Problem: at which strain along [100] under uniaxial stress does the volume per atom of H2C9S2I2N2 (P-1) reach 15.926 Å³, within 0.008 Å³? Calculations with r2SCAN+D3(BJ) in the unnamed plane-wave code answer this. Runs can be carried out at -2.25, -1.5, -0.75 and 0 % and at no other setting.

A first calculation at 0 % returns 16.008 Å³. The value so far is too high. Since stretching a crystal usually gives it more volume, the next run uses −0.75 %. It gives 15.927 Å³. This meets the target 15.926 Å³ within the tolerance. The search ends, having taken two runs.